In this section, 10 crystals of space group P3m1 were searched for one with a minimum optical phonon frequency of 48 cm⁻¹ to within 5 cm⁻¹. The runs were made one after another with PET-OMat-S in UPET 0.3.1.

For each candidate, the bulk modulus was available from previous calculations, as the table shows.

| candidate | bulk modulus (GPa) |
|---|---|
| SrAlCdSi2 | 45.5 |
| Si2SnC3 | 168.8 |
| Mg2ZnTe2S | 39.0 |
| LaBiS3 | 51.2 |
| HfTa2CrN4 | 198.5 |
| HfVWC3 | 285.9 |
| MgHg3Te2Se2 | 36.8 |
| GaInBi2 | 32.2 |
| TiNbCo8W2 | 210.0 |
| TiAl3Co | 109.1 |

The selection was guided by earlier results for crystals of space group P3m1, in which the minimum optical phonon frequency was mostly higher where the bulk modulus was higher.

Starting with MgHg3Te2Se2, the calculation gave 13 cm⁻¹. The value lay below the target. The next candidate therefore had a higher bulk modulus: TiAl3Co, with 109.1 GPa, which gave 154 cm⁻¹. By a linear estimate through the last two results, the target lay at a bulk modulus of about 54.7 GPa. Of those not yet calculated, LaBiS3, at 51.2 GPa, came closest. It gave 51 cm⁻¹. This crystal was therefore the one sought, and the search ended after three runs.